# Crystals of three elements: finding a crystal by its minimum direct gap

Which of these 12 crystals of three elements reaches a minimum direct gap of 2.289 eV? A miss of up to 0.040 eV is allowed. We compute the minimum direct gap of one candidate after another, using revPBE+D3 in GPAW 26.7.0. Below is the volume per atom for each candidate. These values come from earlier calculations.

```
candidate  structure  volume per atom (Å³)
AgAsS2          R-3m                18.895
GaAlAs2       Pmc2_1                23.308
GaSBr           Pmmn                23.195
Cd2TeS          P3m1                29.211
MgSnO2          P4mm                16.881
AgBiS2          R-3m                22.274
Zn4SeS3         P3m1                20.003
Ga2SeS        P6_3mc                23.583
SiSnC2        P6_3mc                13.221
Cd4SeS3         P3m1                25.522
SiPbC2        P6_3mc                14.151
GaAlP2        Pmc2_1                20.747
```

Among crystals of three elements, a larger volume per atom mostly goes with a smaller minimum direct gap. We use this to choose the next candidate. GaSBr comes first. Its minimum direct gap is 1.480 eV. The value falls short. We choose MgSnO2 next, since its volume per atom, 16.881 Å³, is smaller. It gives 1.870 eV. A smaller volume per atom should bring the value up. So we try SiSnC2, at 13.221 Å³. The result is 2.266 eV. So this crystal is the one sought. We stop here.